At which biaxial strain in the (001) plane does BaSrNb2O6 (Fm-3m) reach a density of 6.454 g/cm³, within 0.007 g/cm³? LDA calculations in the unnamed plane-wave code answer this. Runs are possible only at 0, +0.5, +1 and +1.5 %.

A first run at 0 % yields 6.504 g/cm³. The value is too high. Since stretching a crystal usually lowers its density, the next setting is +1 %, which gives 6.410 g/cm³. A linear estimate puts the target at about +0.53 %, so +0.5 % is next and gives 6.457 g/cm³. This is within the tolerance of the target, so the search ends.